Search for a target ionisation energy among films that contain selenium

Which of 13 films that contain selenium has an ionisation energy of 4.554 eV, within 0.080 eV? To answer this, the ionisation energy is computed for each candidate in turn, with PBEsol in the unnamed code. The mean nearest-neighbour distance of each candidate, known from earlier calculations, is listed in the following table.

```
candidate	crystal structure	film	mean nearest-neighbour distance (Å)
Mg2ZnSe2S(100)	Cmc2_1	12.3 Å	2.4170
BaSe(110)	rock salt	13.9 Å	3.1681
ThSeO(100)	P4/nmm	10.0 Å	2.5428
GeSnTeSe(11-20)	R3m	6.3 Å	2.6373
Ge3SnTe2Se2(010)	Cm	8.2 Å	2.6520
CeYAg2Se4(100)	C2/m	12.3 Å	2.7049
GaCuSe2(110)	I-42d	9.8 Å	2.3610
ScInSe2(11-20)	R3m	5.7 Å	2.6261
Mg2Cd2HgTeSe4(100)	C2	4.8 Å	2.5275
Mg2ZnCdSe4(100)	I-42m	8.9 Å	2.4402
Zn3Hg2SeS4(11-20)	R3m	4.0 Å	2.3103
Cd5SeS4(11-20)	R3m	4.2 Å	2.4559
GeBi2Te2Se2(10-11)	R-3m	3.6 Å	2.7638
```

Previous results for films that contain selenium show mean nearest-neighbour distance and ionisation energy varying in opposite directions in most cases, those with a larger mean nearest-neighbour distance having a lower ionisation energy. This was used to direct the search.

The first calculation, for Mg2ZnCdSe4(100), yields an ionisation energy of 5.870 eV. The result lies above the target, so CeYAg2Se4(100), whose mean nearest-neighbour distance is larger at 2.7049 Å, is calculated next. It yields 3.818 eV. A linear estimate from the last two results places the target near a mean nearest-neighbour distance of 2.6100 Å. The closest remaining candidate is ScInSe2(11-20) (2.6261 Å), which gives 4.777 eV. A linear estimate based on the two most recent results suggests a mean nearest-neighbour distance near 2.6444 Å. Calculated next is GeSnTeSe(11-20), the nearest remaining at 2.6373 Å, giving 4.558 eV. As the result lies within the tolerance, the search ended with this crystal.